This section looks at the change in volume per atom of ZrTi2TaSi4 (Pmmm). We look for the pressure where it equals -3.1 %, within 0.2 %. All runs use PET-OMat-S in UPET 0.3.1. The runs are limited to 2, 4, 6 and 8 GPa.

We begin with a run at 2 GPa. It gives -1.6 %.

The search started at one end of the range, and the result was too high. That leaves only the settings on one side. I chose 6 GPa for the next run. The result was -3.9 %.

Fitting a straight line to the last two runs, we expect the target at about 4.6 GPa. We run at 4 GPa, as close as we can get. The result is -3.1 %.

This is within the tolerance of the target, so the search ends.